I search for the share of N replaced by P that gives YN (rock salt) a lattice parameter a of 5.4211 Å (tolerance 0.0400 Å), calculating with PBE in VASP. The settings available to me are 0, 25, 50, 75 and 100 %, and no others.

Run 1, at 75 %, gives 5.5128 Å. Too high. With a single run I cannot tell the direction, so I make a second run at 25 %, which gives 5.1351 Å. Since the target falls between 25 % and 75 %, the next run is at 50 %, which gives 5.3345 Å. Neither 50 % nor 75 % gets within the tolerance of the target, although 5.4211 Å lies between their results and no setting lies between them. I record 50 % as closest, at 5.3345 Å. By linear interpolation, 5.4211 Å would be reached at about 62 %.

I list the runs above again in the table, in the order in which they were made.

| share replaced (%) | a (Å) |
|---|---|
| 75 | 5.5128 |
| 25 | 5.1351 |
| 50 | 5.3345 |